At which strain along [1-100] under uniaxial stress does the density of CoPd (P3m1) reach 10.208 g/cm³, within 0.005 g/cm³? This is determined by calculations with MACE-MPA-0 in MACE. No settings other than -0.75, 0, +0.75 and +1.5 % were considered in the calculations.

First, a run at 0 % is performed, giving 10.236 g/cm³.

The next run used +0.75 %, which gave 10.206 g/cm³. This setting was chosen on the side indicated by physics, since stretching a crystal usually lowers its density and the preceding value was too high. The deviation from the target is within the tolerance. The search was therefore closed.